At what pressure is the mean nearest-neighbour distance of Si5GeC6 (P3m1) equal to 1.929 Å, within 0.001 Å? We settle this with GFN1-xTB calculations in tblite. Only the settings 0, 2, 4 and 6 GPa can actually be computed here.

Starting at 0 GPa, we obtain 1.941 Å. The current value is too high. From physics, pressure usually brings the atoms closer together, so the search moves on to 4 GPa. The result is 1.929 Å. This is within the tolerance, and no further runs are needed.